## A target density among crystals of four elements

Which of these 10 crystals of four elements has a density of 7.185 g/cm³, within 0.200 g/cm³? We calculate the density one candidate at a time with PET-OMAD-S in UPET.

We already have the mean atomic mass of each candidate, shown below.

<table>
<tr><th>candidate</th><th>structure</th><th>mean atomic mass (u)</th></tr>
<tr><td>KY2CuS4</td><td>Cmcm</td><td>51.09</td></tr>
<tr><td>Nb2Mo2CN3</td><td>P3m1</td><td>53.97</td></tr>
<tr><td>AlGaIn2S6</td><td>P1</td><td>51.87</td></tr>
<tr><td>Li2NbSbO6</td><td>R3</td><td>32.45</td></tr>
<tr><td>CdSnPbSe3</td><td>P3m1</td><td>112.54</td></tr>
<tr><td>Mg5ZnSeS5</td><td>P2</td><td>35.51</td></tr>
<tr><td>Ta2ReMoP4</td><td>Pmm2</td><td>95.99</td></tr>
<tr><td>ZrTi2N2O</td><td>I4mm</td><td>38.50</td></tr>
<tr><td>Ba3Ge2B6O16</td><td>P-1</td><td>32.52</td></tr>
<tr><td>Ba2ZrPbO6</td><td>Fm-3m</td><td>66.91</td></tr>
</table>

In earlier results for crystals of four elements, the density was mostly higher where the mean atomic mass was higher. This tells us which candidate to try next.

The first candidate is AlGaIn2S6, and its density comes out as 3.623 g/cm³. Below the target, so a higher mean atomic mass is next: Ta2ReMoP4 with 95.99 u. Result: 10.892 g/cm³. The linear estimate from the last two results is a mean atomic mass of about 73.49 u. Of those left, Ba2ZrPbO6 is nearest at 66.91 u: 7.336 g/cm³. The search stops with this crystal, since it is the one we were looking for.